This brief looks for the biaxial strain in the (0001) plane at which Ti3Co3SiGe2 (P-62m) has a density of 6.82 g/cm³, to within 0.01 g/cm³. The calculations use MACE-MPA-0 and are run with MACE. For reference, the available settings are -4.5, -3, -1.5 and 0 %, and no others.

The search starts at 0 %, with a result of 6.75 g/cm³.

So far the result is too low, and stretching a crystal usually lowers its density. The search therefore continues with −1.5 %, and the value becomes 6.82 g/cm³.

With this, the target of 6.82 g/cm³ is reached within the tolerance, and no further runs are needed.